**Crystals that contain yttrium selected by density**

Calculations with PBE in the unnamed plane-wave code, carried out for one candidate at a time, are used to find which of 11 crystals that contain yttrium has a density of 4.025 g/cm³ within 0.100 g/cm³.

The table below lists the candidates together with their known mean atomic mass.

| candidate | structure | mean atomic mass (u) |
|---|---|---|
| Y2SiClF | P3m1 | 52.07 |
| YAs | zinc blende | 81.91 |
| YSe2 | R-3m | 82.28 |
| YBe | P4/mmm | 48.96 |
| YAuTe | P4/mmm | 137.83 |
| LiY3 | Im-3m | 68.41 |
| NaYCl6 | Fm-3m | 40.57 |
| Y2TaN3 | P-3m1 | 66.80 |
| YGa3As2 | P-4m2 | 74.65 |
| CsYPt2Se4 | P4/mmm | 115.98 |
| BaY | Cmcm | 113.12 |

For crystals that contain yttrium, previous results show a higher density in most cases where the mean atomic mass is higher. This relation directs the search.

1. The initial calculation, for Y2TaN3, yields 8.522 g/cm³.
2. Since the result is too high, NaYCl6 is chosen next for its lower mean atomic mass (40.57 u). Its calculation yields 1.698 g/cm³.
3. A linear estimate from the last two results puts the target near a mean atomic mass of 49.51 u. The nearest remaining candidate is YBe, at 48.96 u, which yields 4.057 g/cm³.

With its result inside the tolerance, this crystal is the one sought, and no further candidates are examined.